# The density of NiCu7Ag2Pt2 (Pmmm) as a function of biaxial strain in the (001) plane

At which biaxial strain in the (001) plane does NiCu7Ag2Pt2 (Pmmm) reach a density of 11.36 g/cm³, within 0.01 g/cm³? We answer this with PBE calculations in SIESTA 5.4.2. Runs can only be done at -3.6, -2.4, -1.2 and 0 %.

First, at -3.6 %: 11.64 g/cm³.

So far the result is too high. Given that stretching a crystal usually lowers its density, -2.4 % is the natural next step, and it gives 11.54 g/cm³.

The linear estimate from the last two runs is about -0.2 %. At 0 %, the nearest setting available, the result is 11.36 g/cm³.

This lies within the tolerance of the target, so the search ends after three runs.